Which of these 9 crystals that contain rubidium reaches a Debye temperature of 247.2 K, to within 5.0 K? Candidates were calculated one by one, PBE in the unnamed plane-wave code.

The volume per atom of each candidate is known from earlier calculations:

```
candidate  structure  volume per atom (Å³)
RbKBr2        P4/mmm                 34.95
RbLi2Au3       P-3m1                 23.82
RbCl       rock salt                 37.58
Rb2WCl6        Fm-3m                 29.68
RbGaF4         I-4m2                 19.22
RbKSn2O3        R-3m                 23.71
Rb2TaCl6       Fm-3m                 30.47
RbK3Ni2O4       Amm2                 21.50
Rb2NiO2       I4/mmm                 23.74
```

Among crystals that contain rubidium, a larger volume per atom has mostly gone with a lower Debye temperature in earlier results, so the search uses that. Starting with RbK3Ni2O4, the Debye temperature comes out as 254.2 K. Since the value is too high, a larger volume per atom is needed. RbKSn2O3, with 23.71 Å³, gives 246.0 K. This crystal meets the target within the tolerance. Total: two runs.